I looked for a crystal among 14 crystals that contain platinum whose density is 10.90 g/cm³ to within 0.30 g/cm³, computing one at a time with PBE in VASP 6.6.1.

Each candidate's mean atomic mass is known in advance:

| candidate | mean atomic mass (u) |
|---|---|
| Pd2Pt2SiGe3 (I4mm) | 106.12 |
| Ta2Al4CuPt (Cmmm) | 91.06 |
| Ti4PdPt3Si8 (Pm) | 69.24 |
| Al8Cu2PtRu (C222) | 53.26 |
| Cs2PtBr6 (Fm-3m) | 104.48 |
| Ti3Pt3SiGe2 (P3m1) | 100.24 |
| Fe7Pt (Cmmm) | 73.25 |
| FeNiPt (I4mm) | 103.21 |
| Li4PdPtF12 (R-3m) | 30.96 |
| Hf4PtSi3 (Pm) | 124.16 |
| Al7Pt (R-3m) | 47.99 |
| Al2Cu2Pt (R3m) | 75.23 |
| Zn2NiPt (Pmmm) | 96.13 |
| PdPtSi2 (Pmc2_1) | 89.42 |

Going by past results for crystals that contain platinum, those with a higher mean atomic mass mostly show a higher density, and the candidate is chosen accordingly.

I started with Al2Cu2Pt. Its density comes out as 8.81 g/cm³. Too low. A higher mean atomic mass should help, so the next candidate is Ta2Al4CuPt, with a mean atomic mass of 91.06 u. It gives 9.51 g/cm³. A linear estimate from the last two points gives a mean atomic mass of about 122.49 u. Hf4PtSi3 (124.16 u) is nearest and gives 11.50 g/cm³. A straight line through the last two results puts the target at a mean atomic mass of about 114.18 u. Closest among those left is Pd2Pt2SiGe3 (106.12 u), which gives 11.07 g/cm³. So this one matches 10.90 g/cm³, and the search ends here.